We search for the strain along [001] under uniaxial stress at which the minimum direct gap of Ba2ZrTiO6 (Fm-3m) equals 2.391 eV within 0.006 eV, using PBEsol in FLEUR MaX-R8.1. The geometries are those obtained by relaxing each crystal with LDA. Runs can only be done at 0, +1, +2 and +3 %. Nothing in between is available.

Starting at +2 %, the calculation returns 2.352 eV.

The first value lies below the target. Which way to move is not yet known, so a second run follows at 0 %, with 2.437 eV.

The linear estimate from the last two runs puts the target near +1.1 %. We run at +1 %, the closest setting, and obtain 2.393 eV.

This meets the tolerance, which ends the search after three runs.